Our aim was to tune the pressure until the maximum zone-centre phonon frequency without LO shift of ZrHf3O8 (Pmm2) came within 1 cm⁻¹ of 698 cm⁻¹. All runs were done in the unnamed code with PBEsol. The calculations could be done at 0, 2, 4 and 6 GPa only.

The first run, at 0 GPa, gives 688 cm⁻¹.

The value from the first run, at the extreme setting, was too low. With only one direction left to go, we moved on to 4 GPa. This run gave 694 cm⁻¹.

From a straight line through the last two runs we expect the target at about 6.7 GPa. The nearest setting is 6 GPa, giving 698 cm⁻¹.

This is close enough to 698 cm⁻¹, and we are done after three runs.